Finding the biaxial strain in the (11-20) plane that gives LaCeCu2Sn2 (P-3m1) the volume per atom we want

We now use GPAW and PBE to find out at what biaxial strain in the (11-20) plane the volume per atom of LaCeCu2Sn2 (P-3m1) comes to 23.88 Å³, allowing a tolerance of 0.07 Å³. You cannot pick any setting you like, though. A run can be carried out at -1.5, 0, +1.5 and +3 % only.

The first run, at 0 %, gives 24.38 Å³.

So far the value is too high. Since stretching a crystal usually gives it more volume, the next setting to try is -1.5 %, which gives 23.89 Å³.

This is near enough to 23.88 Å³, so we stop after two runs.